Runs with HSE06 in VASP 6.6.1 were made to find the pressure at which Sr3BiAs (Pm-3m) had a band gap of 0.384 eV, within 0.010 eV. The crystal structures had been relaxed with r2SCAN before these calculations. Runs were possible only at the following settings: 0, 1.5, 3 and 4.5 GPa.

The first run, at 0 GPa, gave 0.192 eV. The first run sat at one end of the range of settings and fell short of the target. With settings left on one side only, 1.5 GPa was chosen next. It gave 0.293 eV. From the last two runs, a linear estimate placed the target near 2.9 GPa. The nearest available setting, 3 GPa, gave 0.380 eV. The tolerance was met at this point, and the search ended.